Target: a mean nearest-neighbour distance of 2.161 Å for ZnO (rock salt), within 0.002 Å. Variable: biaxial strain in the (111) plane. Method: PBE in VASP 6.6.1. Runs can be made only at -2, -1, 0, +1 and +2 %. Settings in between cannot be run.

At +1 %, the first run gives 2.178 Å. Because stretching a crystal usually moves its atoms apart and the current value is too high, the next setting to try is 0 %. This yields 2.169 Å.

The last two runs define a straight line. It hits the target near -0.9 %. The run at -1 %, the nearest setting, gives 2.161 Å. The tolerance is met. The search stops here.